Question: which of 13 point defects in crystals that contain antimony has a change in volume per atom of -0.6 %, within 0.1 %? The change in volume per atom is calculated for one candidate at a time with PBEsol in GPAW 26.7.0. Known values of the distance to the site's neighbours, from earlier calculations, are as follows.

| candidate | crystal structure | defect | mean distance to neighbours (Å) |
|---|---|---|---|
| GeSnSb2 | I-42d | 25% Bi | 3.12 |
| Al4GaSb5 | Imm2 | 20% Te | 2.73 |
| Al2GaIn2Sb5 | Imm2 | 20% Sn | 2.68 |
| GeSnSb2Te3Se2 | Cm | 25% Pb | 3.06 |
| In5BiSb4 | Imm2 | 25% Se | 2.75 |
| In3SbAs2 | Cm | Si-doped, cell of 24 atoms | 2.49 |
| Al2SbP | R3m | Sn-doped, cell of 28 atoms | 2.59 |
| Al3Ga2SbAs4 | R3m | Zn-doped, cell of 30 atoms | 2.48 |
| Sr2SbF | P4/mmm | 12.5% O | 2.41 |
| GaAlSb2 | P-4m2 | Se-doped, cell of 32 atoms | 2.61 |
| Ga4Sb3As | I-42m | Sn-doped, cell of 32 atoms | 2.60 |
| SnSbPS6 | R3 | Pb-doped, cell of 36 atoms | 2.86 |
| Hf6NiSb2 | P-62m | 25% Bi | 2.99 |

Among point defects in crystals that contain antimony, a larger distance to the site's neighbours has mostly gone with a larger change in volume per atom in earlier results, and the search uses this as a guide. A first calculation for Al2GaIn2Sb5 with 20% Sn returns 0.2 %. That is too high, so a crystal with a smaller distance to the site's neighbours is next: Zn-doped Al3Ga2SbAs4, with a distance to the site's neighbours of 2.48 Å. It gives -0.6 %. That matches the target of -0.6 %, and the search ends after two runs.